What share of Al replaced by In brings the density of AlF3 (ReO3 type) to 3.98 g/cm³, within 0.05 g/cm³? This was settled by calculations with PBEsol, using VASP. No runs can be made at settings other than 0, 33.3, 66.7 and 100 %.

The first run, at 33.3 %, gave 3.46 g/cm³. Too low a value was obtained, and one run does not show which way to go. A second run at 66.7 % gave 3.80 g/cm³. By a linear estimate through the last two runs, about 84 % would be needed. At 100 %, the nearest setting available, 4.00 g/cm³ was obtained. That meets the target: at 100 %, a value of 4.00 g/cm³ was obtained, after three runs in total.